### Selecting among crystals that contain aluminium by effective electron mass

We look for a crystal with an effective electron mass of 0.25 mₑ, within 0.01 mₑ, among 12 crystals that contain aluminium. Candidates are calculated one at a time with revPBE+D3(BJ), using CP2K.

Previous calculations provide the minimum direct gap for all candidates, summarised here.

| candidate | structure | minimum direct gap (eV) |
|---|---|---|
| AlInS3 | Cm | 1.84 |
| Al2InSb2As | P3m1 | 0.48 |
| Al3In2As3P2 | Imm2 | 1.43 |
| AlGa2InS6 | R3 | 1.34 |
| AlIn6P7 | R3m | 0.93 |
| Al2AsP | R3m | 2.31 |
| Al3Ga2As3P2 | Imm2 | 1.47 |
| Li2AlGaO4 | C2/m | 5.08 |
| Al3Ga2As5 | I-4m2 | 1.33 |
| GaAlN2 | R3m | 2.83 |
| Al2O3 | C2/m | 5.13 |
| Al3AsP2 | P3m1 | 2.58 |

Earlier results for crystals that contain aluminium show that those with a larger minimum direct gap mostly have a larger effective electron mass. This guides the choice of candidates.

We start with Al2O3, which gives 0.39 mₑ. Since the value is too high, the next choice is GaAlN2, with a smaller minimum direct gap of 2.83 eV. The result is 0.24 mₑ. With this result, the search for a crystal near 0.25 mₑ is complete.